I looked for the biaxial strain in the (001) plane at which the in-plane stress of Ni6SiGe (P4/mmm) reaches 2.75 GPa, within 0.60 GPa, by calculating it with PET-OMAD-S in UPET. Only -2, -1, +1 and +2 % can be used as settings.

I started at −2 %, which gives −7.34 GPa. I found the value to be too low. As more stretching needs more tensile stress, the next setting to try was −1 %, and it gave −3.45 GPa.

A straight line through the last two runs reaches the target at about +0.6 %. The nearest available setting is +1 %, which gives 2.87 GPa. This is within the tolerance of the target, so I stopped the search here.